### Biaxial strain in the (001) plane required for a given density of MgO (rock salt)

Calculations with PBE in CP2K are used to find the biaxial strain in the (001) plane that brings the density of MgO (rock salt) to 3.386 g/cm³ within 0.007 g/cm³. Only the following settings can be evaluated: -1.6, -0.8, 0, +0.8 and +1.6 %.

At 0 %, the initial run gives 3.463 g/cm³. The value so far is too high. Since stretching a crystal usually lowers its density, the next run uses +0.8 %, which gives 3.426 g/cm³.

Drawing a straight line through the two most recent results gives an estimate of about +1.66 %. At +1.6 %, the nearest setting available, the value is 3.389 g/cm³. The result agrees with the target of 3.386 g/cm³ within the tolerance, so no further runs are needed.

The table below lists each run described above, in the order performed.

| strain (%) | density (g/cm³) |
|---|---|
| 0 | 3.463 |
| 0.8 | 3.426 |
| 1.6 | 3.389 |